# Screening crystals of four elements for a target minimum direct gap

This search covers 13 crystals of four elements. The target is a minimum direct gap of 1.80 eV, with a tolerance of 0.10 eV, and I calculate the candidates singly with TPSS in VASP. I did not relax the structures in this step. They come from an earlier relaxation with LDA. The following table lists the known mean atomic mass for each candidate.

```
candidate           mean atomic mass (u)
PdPtSe2S2 (P2_1/c)                    87
La2GaInO6 (R-3)                       56
Cs4WTeO6 (P3)                         78
ZrTiPb2O6 (Pmm2)                      65
SiGeSnO6 (P2)                         35
Sr2ZrTiO6 (P4/mmm)                    41
Al4InSbAs4 (Imm2)                     64
Al2Ga2InAs5 (Imm2)                    68
Sr2ScNbO6 (Amm2)                      41
Sc2GaIn2N5 (R3m)                      46
ZrSiGeO6 (P2)                         32
AlIn2As2P (Cm)                        73
Sr2NbAlO6 (P4/mmm)                    39
```

Earlier results for crystals of four elements indicate that the minimum direct gap tends to be smaller when the mean atomic mass is higher, so I chose candidates with this in mind.

I started with AlIn2As2P. Its minimum direct gap comes out as 1.04 eV. The value is too low. So the next pick is Al4InSbAs4, whose mean atomic mass is lower, at 64 u. It gives 1.11 eV. The value is below the target. I therefore chose La2GaInO6, with its lower mean atomic mass of 56 u, and got 3.88 eV. After three runs, I have not found the crystal I was looking for. From the results so far and the rule behind the search, it should have a mean atomic mass between 56 u and 64 u, but none of the candidates I have not yet tried falls in that range. The closest result was that of Al4InSbAs4, at 1.11 eV.